# Finding the pressure that gives Bi5Sb3 (R3m) a target lattice parameter a

To find the pressure at which Bi5Sb3 (R3m) has a lattice parameter a of 8.8622 Å (within 0.0080 Å), I ran a series of r2SCAN+rVV10 calculations in the unnamed plane-wave code. No settings other than 0, 1.5, 3 and 4.5 GPa can be used for the runs.

At 0 GPa, the calculation gives 8.9177 Å.

Because pressure usually shortens the lattice parameters, and the current value is too high, the appropriate next step is 1.5 GPa. The run there gives 8.8602 Å. With the result inside the tolerance, the search stops at this point.